At which pressure does the mean nearest-neighbour distance of KHF2 (I4/mcm) come to 1.52 Å, within 0.01 Å? This question is addressed by PBEsol calculations performed with SIESTA 5.4.2. The search is restricted to the discrete settings 0, 4, 8 and 16 GPa.

Starting at 0 GPa, we obtain 1.55 Å. The result to date is too high. It is established that pressure usually brings the atoms closer together, so the search continues with 4 GPa, for which a value of 1.52 Å is obtained. The target is reproduced within the tolerance, and the search terminates at this point.